This page tracks a search among 12 crystals of space group P-6. The goal is a net spin moment per atom of 1.67 μB, give or take 0.07 μB. Candidates are calculated one by one with PBE+U in VASP. The table below shows the volume per atom for each candidate. These values come from earlier calculations.

| candidate | volume per atom (Å³) |
|---|---|
| Gd5Zn3Au9Si4 | 19.6 |
| BaSr2Cr6O12 | 11.8 |
| Gd5Ni9As4P3 | 16.0 |
| BaCa2V6O12 | 11.6 |
| SrInCoO4 | 12.7 |
| BaCa2Fe6O12 | 11.5 |
| Ba6EuCl2F12 | 19.6 |
| Gd2Fe12P7 | 12.2 |
| LiMnBO3 | 10.4 |
| Gd7In6Ni5Ge3 | 21.5 |
| Eu2Ni9Cu3P7 | 13.2 |
| EuScCu12As7 | 15.9 |

For crystals of space group P-6, earlier results link volume per atom and net spin moment per atom. A larger volume per atom usually means a larger net spin moment per atom. The choice follows that link.

We start with Gd2Fe12P7. The result is 0.70 μB.

Below target. The next choice is Gd5Ni9As4P3, with a larger volume per atom of 16.0 Å³. Its result is 1.68 μB.

This is the crystal the search was after. It took two runs to find it.